For Ga4Se3S (P3m1), the strain along [1-100] under uniaxial stress is varied until the minimum direct gap reaches 1.54 eV within 0.02 eV. Each run is an HSE06@PBE calculation in GPAW. Before these calculations, the crystal structures had been relaxed with PBE+D3(BJ). At present, the runs are limited to -1, 0, +1 and +2 %.

First, at −1 %: 1.73 eV. With the first run at an extreme setting and a result above the target, there is no room to go further out. The search continues with +1 % and obtains 1.53 eV. With the target of 1.54 eV met within the tolerance, the search ends. For exactly 1.54 eV, interpolation between the runs gives a setting of about +0.90 %.